Among 11 crystals of three elements, I searched for one whose estimated Vickers hardness equals 2.97 GPa to within 0.10 GPa, using SevenNet-0 calculations in SevenNet 0.13.0, one candidate at a time.

From earlier calculations, I have the following values of volume per atom for the candidates.

| candidate | volume per atom (Å³) |
|---|---|
| GaAlAs2 (R3m) | 23.6 |
| Al3As2P (I-4m2) | 22.5 |
| AlIn3P4 (P-43m) | 24.9 |
| Al2GaP3 (P3m1) | 20.9 |
| AlIn2As3 (P3m1) | 27.5 |
| Si3GeSn6 (Cm) | 29.6 |
| Ga2SbP (P-4m2) | 24.8 |
| Al3AsN2 (P3m1) | 13.5 |
| In2SbP (R3m) | 31.4 |
| Si4GeSn3 (R3) | 24.1 |
| In8As5P3 (Pm) | 28.2 |

Among crystals of three elements, a larger volume per atom has mostly gone with a lower estimated Vickers hardness in earlier results, and I chose candidates accordingly.

The estimated Vickers hardness of Si3GeSn6, the first candidate, is 2.29 GPa. To raise the result, I turned to AlIn2As3, which has a smaller volume per atom of 27.5 Å³. Its result is 3.17 GPa. From a linear estimate based on the last two results, the target corresponds to a volume per atom near 28.0 Å³. The closest remaining candidate is In8As5P3, with 28.2 Å³. Its result is 3.04 GPa. That is within the tolerance of the target, and I stopped the search at this crystal.